The task is to find out at which biaxial strain in the (001) plane the minimum direct gap of CaSe (rock salt) equals 2.901 eV, within 0.010 eV, using calculations with PBE in Elk. A different method, PBEsol, was used earlier to relax the crystal structures. Only the settings -3, -2, -1 and 0 % can be used for the runs, so we have to pick from this list.

At −3 %, the first calculation gives 2.737 eV. Here is what we know so far: the first run used the end of the range, and its value is too low. The remaining settings all lie on one side of it. Trying −1 % next, we get 2.867 eV. The last step went the right way but not far enough, so we go further, to 0 %. This gives 2.924 eV. Neither −1 % nor 0 % gets within the tolerance, even though the target of 2.901 eV lies between their results and no setting lies between them. We take 0 % as the closest, with 2.924 eV. For a rough idea, a straight line between the two results meets the target at about −0.4 %.